Tuning the strain normal to the plane of Al3GaIn2N6 (Cm) by biaxial strain in the (001) plane

Target: a strain normal to the plane of −0.579 % for Al3GaIn2N6 (Cm), within 0.100 %. Calculations with PBE in VASP search over biaxial strain in the (001) plane. The search is limited to runs at -1.5, -0.75, +0.75 and +1.5 %.

Starting at +1.5 % gives −1.135 %. It is known that a crystal that is stretched in a plane usually gets thinner across it. With the current value too low, the next setting is +0.75 %, giving −0.568 %. The result lies within tolerance, and the search is complete after two runs.